Screening crystals of space group C2/m by minimum direct gap

Which of 13 crystals of space group C2/m has a minimum direct gap of 4.6 eV, within 0.2 eV? We calculate the minimum direct gap one candidate at a time with HSE06@PBE in GPAW. All structures have already been relaxed with PBE, and we use them as they are. Each candidate comes with a known mean atomic mass, listed below.

```
candidate	mean atomic mass (u)
MgMoPb2O6	63
Ga2O3	37
Ca4CSI2	57
Ba2SnPbO6	70
Lu4PClO4	83
Cs4KF5	67
Mg5CdO6	27
Ge2SnTe3	108
ZrSiSn2O8	40
Mg4SiGeO8	23
Ge3Sn2Te5	109
Li5TaO5	27
Pb5SeS4	124
```

Among crystals of space group C2/m, a higher mean atomic mass mostly goes with a smaller minimum direct gap, according to earlier results. The search uses this to pick candidates.

We start with Ge2SnTe3, which gives 0.6 eV. We are below the target and move to a lower mean atomic mass: ZrSiSn2O8, at 40 u, yields 3.9 eV. The last value lies below the target, so the next candidate needs a lower mean atomic mass. We choose Mg5CdO6 (27 u), which gives 4.6 eV. This crystal is the one the search looks for, so it ends here.